I searched 12 crystals of space group Pm for a volume per atom of 24.866 Å³, with a tolerance of 0.600 Å³, calculating one candidate at a time with PBE in VASP.

I started from the mean atomic mass, which is known for all candidates:

```
candidate      mean atomic mass (u)
Ni5Pd3Si8                        52
Ta4Ge3C                         119
SiGe3Sn4                         90
GaIn5N6                          61
WSi2PbO8                         48
TaNbTe5                         130
In3BAs4                          82
Pt2Ir2SiGe3                     128
Pt2Te2SeS                       126
Ca4SeS3O12                       26
TiPd3Si3Ge                       66
HfCoRh2Ir3As4                   120
```

I chose the next candidate using a trend from earlier results: for crystals of space group Pm, a higher mean atomic mass mostly means a larger volume per atom.

The first run, on TaNbTe5, gives 36.109 Å³. With the value too high, the next candidate is In3BAs4, with a lower mean atomic mass (82 u). It yields 25.109 Å³. That matches 24.866 Å³, so this is the crystal I was after, found in two runs.